Calculations with r2SCAN in GPAW 26.7.0 are used to find the biaxial strain in the (100) plane at which HfTa2Ge6 (C222) has a mean nearest-neighbour distance of 2.609 Å. A deviation of up to 0.003 Å is accepted. Only -3, -2, -1 and 0 % are possible as settings for the runs.

The first run, at 0 %, gives 2.677 Å. The current result is too high, and stretching a crystal usually moves its atoms apart. The search therefore continues with −1 %, which gives 2.655 Å.

A straight line through the last two runs reaches the target at about −3.1 %. The nearest available setting is −3 %, which gives 2.611 Å. That meets the target within the tolerance, so the search finishes with three runs.

All runs are collected here in the order they were carried out.

<table>
<tr><th>strain (%)</th><th>mean nearest-neighbour distance (Å)</th></tr>
<tr><td>0</td><td>2.677</td></tr>
<tr><td>−1</td><td>2.655</td></tr>
<tr><td>−3</td><td>2.611</td></tr>
</table>